This section searches 10 crystals with the zinc-blende structure for an effective hole mass of 0.155 mₑ, with a tolerance of 0.008 mₑ. The calculations use PBE in FLEUR and proceed candidate by candidate. The structures used here come from an earlier relaxation with PBEsol. The band gap of each candidate has been calculated before. The table that follows reports these results.

| candidate | band gap (eV) |
|---|---|
| AlAs | 1.5 |
| ZnSe | 1.4 |
| SiGe | 0.6 |
| ZnTe | 1.3 |
| BeTe | 2.0 |
| CdSe | 0.6 |
| ZnS | 2.2 |
| AlP | 1.6 |
| BP | 1.2 |
| ZnO | 0.7 |

Earlier results for crystals with the zinc-blende structure show that those with a larger band gap mostly have a larger effective hole mass. This trend guides the choice of the next candidate.

The search starts with BP. The result is 0.282 mₑ. The value lies above the target. A smaller band gap is called for, and SiGe, at 0.6 eV, gives 0.150 mₑ. This lies within the tolerance. This crystal is the one that was sought.